# Finding the biaxial strain in its plane that sets the mean nearest-neighbour distance of GeSnSe2 (single layer)

For GeSnSe2 (single layer), the biaxial strain in its plane is adjusted until the mean nearest-neighbour distance comes to 2.6229 Å, within 0.0005 Å. The mean nearest-neighbour distance is calculated with PW91 in VASP. Runs are available only at 0, +1.2, +2.4 and +4.8 %.

The first setting is 0 %. It gives 2.6324 Å. The starting setting was the most extreme one available. Its value exceeded the target. Settings on the far side do not exist, so the search moved the other way. With +1.2 %, the value is 2.6311 Å. The result is closer but not yet there. A run further on, at +2.4 %, gives 2.6303 Å. The last change helped, but not enough. The next setting is +4.8 %. There the value is 2.6229 Å. This value lies close enough to the target of 2.6229 Å. The search is complete.